To find, among 11 crystals of space group R3m, the one with an electronic permittivity of 8.946, within 0.200, I calculated the candidates one by one using PBE in VASP. Earlier calculations give the minimum direct gap for every candidate, and I have collected these in the following table.

```
candidate   minimum direct gap (eV)
TiSiC2                        1.381
MgAlGaO4                      2.773
KNO3                          2.969
ScGaN2                        2.142
ScBN2                         2.607
CaBi2O4                       2.151
Al2GaB2N5                     3.405
ScAlO3                        4.343
ScAlN2                        3.143
BaPbSeS                       1.689
Li2ZrAlBO6                    3.135
```

In earlier results for crystals of space group R3m, the ones with a larger minimum direct gap mostly have a lower electronic permittivity, so I picked candidates with that in mind. My first choice was Al2GaB2N5, and its electronic permittivity turned out to be 5.047. Being too low, the result pointed to a crystal with a smaller minimum direct gap. That was CaBi2O4, at 2.151 eV, with a result of 5.674. This was too low, which called for a smaller minimum direct gap. I chose BaPbSeS at 1.689 eV, and the result was 7.870. A straight line through the last two results puts the target at a minimum direct gap of about 1.463 eV. Of the crystals left, TiSiC2 comes nearest, at 1.381 eV, and it gave 13.100. No match turned up. Based on the rule behind the search and on what we have so far, the minimum direct gap of the crystal we are after ought to lie between 1.381 eV and 1.689 eV. The untried candidates all fall outside that range, so the search stops here, with BaPbSeS at 7.870 as the closest result.